# Share of Ga replaced by In needed for a given band gap in GaP (wurtzite)

At which share of Ga replaced by In does the band gap of GaP (wurtzite) reach 1.516 eV, within 0.040 eV? Calculations with HSE06@PBE in GPAW answer this. Before these calculations, the structures had been relaxed with PBE. The settings available for runs are 0, 33.3, 66.7, 83.3 and 100 %, and no others.

At 33.3 %, the first run yields 1.942 eV. Too high so far. To find the direction, we try 83.3 %. The result is 1.278 eV.

Drawing a straight line through the last two results gives about 65 %. The nearest setting we can use is 66.7 %. There the value is 1.532 eV. The result lies within the tolerance. No further runs are needed.